**Searching among crystals of space group P4/mmm that contain carbon for a given transverse speed of sound**

One at a time, 8 crystals of space group P4/mmm that contain carbon are calculated with PBE in CP2K 2026.2 until one has a transverse speed of sound of 4.24 km/s, within 0.06 km/s. For all candidates the mean atomic mass is known beforehand:

```
candidate  mean atomic mass (u)
TiTaC2                    63.21
ZrAlC2                    35.56
Hf2CN                     95.75
Hf2SiC                    99.27
HfNbC2                    73.85
TaMoC2                    75.23
Ta2SiC                   100.50
ZrTiC2                    40.78
```

Earlier results for crystals of space group P4/mmm that contain carbon show that those with a higher mean atomic mass mostly have lower values of transverse speed of sound. This guides the choice.

1. The first result, for Hf2SiC, is 3.09 km/s.
2. That is too low, so a crystal with a lower mean atomic mass comes next: TiTaC2, with 63.21 u. It gives 4.73 km/s.
3. Linear estimate from the last two results: a mean atomic mass of about 73.98 u. Next is HfNbC2, nearest at 73.85 u, giving 4.42 km/s.
4. A straight line through the last two results puts the target at a mean atomic mass of about 80.03 u. Of the crystals left, TaMoC2 comes nearest (75.23 u), and it gives 4.21 km/s.

Being close enough to 4.24 km/s, this crystal ends the search.